This section shows how the biaxial strain in its plane needed for an ionisation energy of 5.730 eV in BiSbTeSe2 (single layer) can be found by calculation. We accept a deviation of 0.009 eV and use PBE in VASP. The calculations can be carried out only at the following settings: 0, +1, +2 and +3 %.

The first run, at 0 %, gives 5.664 eV.

With the first run at an end of the range and its result too low, the remaining candidates lie on one side. +1 % is run next and gives 5.725 eV.

With this result the target is met within the tolerance. In total the search required two runs.